Search among crystals that contain phosphorus for a given volume per atom

Target: a volume per atom of 15.4 Å³, within 0.4 Å³, among 9 crystals that contain phosphorus. Each candidate is calculated separately with PBEsol in the unnamed plane-wave code. The mean atomic mass of each candidate is already known:

| candidate | structure | mean atomic mass (u) |
|---|---|---|
| SrHg2AsP | P4mm | 118.94 |
| Zn3SiGe2P6 | C2 | 46.28 |
| Ga4In2As3P3 | P1 | 68.85 |
| AlPO4 | C222_1 | 20.33 |
| Ni3Sb2PBr | C2 | 75.78 |
| Al2Ga4P5N | C2 | 41.81 |
| NbVPC | R3m | 46.71 |
| AlGaSbP | I-4m2 | 62.36 |
| NiP2 | Pa-3 | 40.21 |

Among crystals that contain phosphorus, a higher mean atomic mass mostly goes with a larger volume per atom, according to earlier results. The choice of the next candidate follows this trend.

The search begins with Zn3SiGe2P6, for which the calculated volume per atom is 19.3 Å³.

This is too high, so a crystal with a lower mean atomic mass is next: AlPO4, with a mean atomic mass of 20.33 u. It gives 15.2 Å³.

With a deviation from 15.4 Å³ inside the tolerance, this crystal is the one sought.